# Finding a crystal with a given maximum zone-centre phonon frequency without LO shift among crystals that contain gallium

The question was which of 14 crystals that contain gallium had a maximum zone-centre phonon frequency without LO shift of 355.4 cm⁻¹, within 20.0 cm⁻¹. We calculated the maximum zone-centre phonon frequency without LO shift one candidate at a time, with r2SCAN in the unnamed code. Earlier calculations had already given us the volume per atom of all the candidates. They are listed here.

```
candidate,volume per atom (Å³)
AlGaBN3 (P3m1),9.27
AlGaRu2 (Heusler),13.36
AlGaSe5 (I-4),25.28
Li2GaInS4 (I-4),21.39
GaAlN2 (Pmc2_1),10.89
GaNiCu (P3m1),12.25
ScAlGaBiO6 (R3),10.86
GaAg (WC type),16.99
GaIn3P4 (Cmmm),19.79
Al3Ga3SbAs5 (P3m1),23.78
Ga2In5N7 (R3m),14.39
ScGaN2 (R-3m),10.37
LiGaSeS (I2_12_12_1),21.58
Ga4In3Sb7 (R3m),31.62
```

For crystals that contain gallium, earlier results suggested that when the volume per atom was larger, the maximum zone-centre phonon frequency without LO shift was mostly lower. That steered the choice.

The first candidate was GaAlN2, and its maximum zone-centre phonon frequency without LO shift came out as 732.2 cm⁻¹.

That was too high, so the next crystal had a larger volume per atom. It was Li2GaInS4, with 21.39 Å³, and it gave 385.8 cm⁻¹.

We drew a straight line through the last two points, which hit the target at a volume per atom of about 22.31 Å³. The closest remaining candidate was LiGaSeS (21.58 Å³), and it came out at 360.8 cm⁻¹.

That matched 355.4 cm⁻¹, which made this the crystal we had been after.